# Finding the biaxial strain in the (110) plane that gives Ba2ZrTiO6 (P4/mmm) the wanted strain normal to the plane

We look for the biaxial strain in the (110) plane at which Ba2ZrTiO6 (P4/mmm) has a strain normal to the plane of -1.014 %, within 0.200 %, and run SevenNet-0+D3(BJ) calculations in SevenNet 0.13.0 to find it. We pick the answer from -3, -1.5, +1.5 and +3 %, because those are the only settings we can run.

We begin with -3 %, which gives 2.191 %. So far the result is too high. We know that a crystal that is stretched in a plane usually gets thinner across it, so the next run uses +1.5 % and gives -0.935 %. The result falls within the tolerance, and we stop after two runs.